At which pressure does Zr2HfTiSi4 (Pmm2) have a density of 6.8 g/cm³, within 0.1 g/cm³? We answer this question with LDA calculations in VASP. Our runs are limited to the settings 0, 4, 8 and 12 GPa.

We start at 8 GPa and obtain 7.0 g/cm³. So far the result is too high. We know that pressure raises the density. This points to 0 GPa, which yields 6.6 g/cm³. A straight line through the last two runs reaches the target at about 4.0 GPa. The nearest available setting is 4 GPa, which gives 6.8 g/cm³. This lies within the tolerance of the target, so the search ends after three runs.